At what biaxial strain in the (100) plane does the mean nearest-neighbour distance of Y3Ti3Al2C2 (P4mm) come to 2.383 Å, within 0.001 Å? Calculations with PET-MAD-S 1.6 in UPET answer this. The available settings are limited to 0, +1.5, +3 and +4.5 %.

The first run, at 0 %, gives 2.364 Å.

Our current value is too low, and stretching a crystal usually moves its atoms apart. The search therefore moves to +3 %, which gives 2.383 Å.

The result falls within the tolerance, so the search is finished after two runs.